## Finding the biaxial strain in the (001) plane that gives Zn2Si (antifluorite) a chosen in-plane stress

This search uses r2SCAN in GPAW to find the biaxial strain in the (001) plane at which Zn2Si (antifluorite) reaches an in-plane stress of 1.6 GPa within 0.2 GPa. Runs were not possible at arbitrary settings. We could use -2, -1, +1 and +2 % and no others.

To start, we try +1 %, which gives 0.9 GPa. The result so far is too low. Since more stretching needs more tensile stress, the next setting should lie on the side that corrects this, so we ran +2 %, which gave 1.7 GPa. The value is within the tolerance, which completes the search after two runs. For exactly 1.6 GPa, interpolation between the runs points to roughly +1.88 %.